Task: among 13 crystals that contain sulfur, locate one whose maximum zone-centre phonon frequency without LO shift lies within 10.00 cm⁻¹ of 549.89 cm⁻¹. Each candidate gets its own PET-OMat-S calculation in UPET 0.3.1. For guidance we list the known mean atomic mass of each candidate:

```
candidate,structure,mean atomic mass (u)
AgSbS2,Pmmm,73.4
LiAlS2,R3m,24.5
Hg2Pb3SeS4,R3m,123.0
Ti3SnS8,P-4m2,43.2
NaBiS2,P4/mmm,74.0
Hf2Ni3S2,R-3m,85.3
BeCdSeS,R3m,58.1
InCuSeS,Cc,72.3
ZnSnS2,R-3m,62.1
MnAlSbS,R3m,58.9
ScInS2,P6_3/mmc,56.0
Mg4TeSe2S,Pm,51.9
GeSnTeS,R3m,87.8
```

For crystals that contain sulfur, earlier results link a higher mean atomic mass to a lower maximum zone-centre phonon frequency without LO shift in most cases. That guides which candidate comes next.

First candidate: ScInS2. Its maximum zone-centre phonon frequency without LO shift comes out at 347.20 cm⁻¹. That is too low, so we move to a crystal with a lower mean atomic mass: LiAlS2, at 24.5 u. It gives 556.76 cm⁻¹. This crystal fits 549.89 cm⁻¹, so the search closes after two runs.